Among 10 crystals of four elements, I searched for the one whose longitudinal speed of sound is 4.4 km/s, with a tolerance of 0.2 km/s. I calculated the longitudinal speed of sound for each candidate in turn using PBEsol in VASP 6.6.1.

The table below lists the mean atomic mass of each candidate, which was already known.

```
candidate	mean atomic mass (u)
AlBAsN (Pmc2_1)	31.68
TiNb2CN2 (P-6m2)	45.62
Li2AlGaO4 (C2/m)	21.82
InBPN (R3m)	42.65
Al2InB3N6 (P31m)	23.77
MgCdGe2As4 (I-4)	72.71
MgCdSi2As4 (I-4)	61.57
NaSbTeSe (R3m)	87.83
Al2Ga2SbAs3 (Cmm2)	67.49
InSiCN (P3m1)	42.23
```

Since earlier results for crystals of four elements show that a higher mean atomic mass mostly means a lower longitudinal speed of sound, I used the mean atomic mass to decide where to look next. I started with NaSbTeSe, which gave 3.4 km/s. Since the result was below the target, I moved to a lower mean atomic mass and tried MgCdGe2As4 (72.71 u), which gave 4.4 km/s. That meets the target of 4.4 km/s within the tolerance, so this is the crystal I wanted, found after two runs.